We sought the pressure at which the density of BP (wurtzite) reaches 3.17 g/cm³, within 0.01 g/cm³. The density was calculated with PBEsol in the unnamed code. Only 0, 2.5, 5, 7.5 and 10 GPa are available as settings for the runs.

At 0 GPa, the result is 3.01 g/cm³. It is known that pressure raises the density. The result so far was too low, so the next setting was 2.5 GPa. This gave 3.05 g/cm³. A straight line through the last two runs reaches the target at about 10.0 GPa. The nearest available setting is 10 GPa, which gives 3.17 g/cm³. The target was 3.17 g/cm³, and this result is within the tolerance. The search ended after three runs.